Worked exercise: searching crystals of four elements for a given effective electron mass

The task is to find, among 10 crystals of four elements, a crystal with an effective electron mass of 0.118 mₑ, within 0.020 mₑ. The effective electron mass is computed for one candidate after another, using PBE in GPAW. All crystal structures had been optimized with PBEsol before the calculations. The table lists the minimum direct gap of each candidate. These values come from earlier calculations.

| candidate | minimum direct gap (eV) |
|---|---|
| ZrTiGe2O6 (Fm-3m) | 1.727 |
| GeSnSeS (Pmc2_1) | 0.867 |
| Mg2SiGeN4 (P2_1) | 3.674 |
| Ga4SbAsP2 (I-4) | 0.810 |
| GeSnPb2S6 (Amm2) | 1.244 |
| Ba3HfAl2O8 (Cm) | 3.141 |
| BaAlGeH (P3m1) | 1.212 |
| TaV2SbO10 (P4) | 2.271 |
| ZnBe3SO3 (Pm) | 1.518 |
| Mg3ZnSeS3 (Pmm2) | 2.670 |

For crystals of four elements, earlier results link the minimum direct gap to the effective electron mass. A larger minimum direct gap mostly comes with a larger effective electron mass. The search follows this trend. First we take ZnBe3SO3. Its effective electron mass is 0.433 mₑ. The result exceeds the target. The next candidate should have a smaller minimum direct gap. We take GeSnSeS, whose minimum direct gap is 0.867 eV, and obtain 0.181 mₑ. From the last two points, a straight line predicts a minimum direct gap of roughly 0.704 eV. The nearest remaining crystal is Ga4SbAsP2, with 0.810 eV. It yields 0.073 mₑ. The results so far, together with the rule that guided the search, place the wanted crystal at a minimum direct gap between 0.810 eV and 0.867 eV. None of the untried candidates has a minimum direct gap in that range. The closest result was that of Ga4SbAsP2, at 0.073 mₑ. The search therefore ends here without a match.